Among 13 crystals that contain germanium, the task is to find one with a density of 6.339 g/cm³, within 0.200 g/cm³. Candidates were run with PBEsol in VASP 6.6.1, one by one.

The mean atomic mass of every candidate is already known and is listed below.

| candidate | mean atomic mass (u) |
|---|---|
| SrGe2Se3 (P3m1) | 78 |
| Fe2Ge (P6/mmm) | 61 |
| GeSb2Te4 (I422) | 118 |
| Ge2Sn (P6_3/mmc) | 88 |
| PtGe (Pnma) | 134 |
| Ni7Ge4 (P-6m2) | 64 |
| PdGe2S3 (Immm) | 58 |
| Ga2GeO4 (P4/mmm) | 39 |
| Si3Ge5 (Cmm2) | 56 |
| Si7Ge (R3m) | 34 |
| GeSb4Te4 (P-3m1) | 119 |
| Ge13Sn3 (Cm) | 81 |
| GaGe3 (Cu3Au type) | 72 |

Within crystals that contain germanium, the mean atomic mass and the density have mostly risen together in earlier results: a higher mean atomic mass, a higher density. That helps decide where to look.

First in line is PdGe2S3. Its density is 5.322 g/cm³. Too low, so we looked for a higher mean atomic mass. The choice is GaGe3, whose mean atomic mass is 72 u, and the result is 6.464 g/cm³. The search is finished: this is the crystal that was sought, found after two runs.